## Search over strain along [1-100] under uniaxial stress for the target volume per atom of Li5NCl2 (R-3m)

Runs with r2SCAN+D3(BJ)-ATM in the unnamed plane-wave code determine at which strain along [1-100] under uniaxial stress the volume per atom of Li5NCl2 (R-3m) equals 13.15 Å³, within 0.01 Å³. Our setup supports runs at -1.5, -0.75, 0, +0.75 and +1.5 % only.

Starting at 0 %, the calculation gives 13.21 Å³. The value so far is too high. Since stretching a crystal usually gives it more volume, the search moves to -0.75 %, which gives 13.15 Å³. With the result inside the tolerance around the target of 13.15 Å³, the search finishes after two runs.